## Density of CaZn2O3 (P3m1) as a function of pressure

The pressure at which CaZn2O3 (P3m1) attains a density of 4.92 g/cm³, within 0.02 g/cm³, is sought through calculations with LDA in GPAW 26.7.0. The computed data cover only the settings 0, 3, 6 and 12 GPa.

The search starts at 3 GPa, with 4.82 g/cm³.

It is known that pressure raises the density. As the value obtained so far is too low, 6 GPa is chosen next and yields 4.92 g/cm³.

The target of 4.92 g/cm³ is thus met within the tolerance.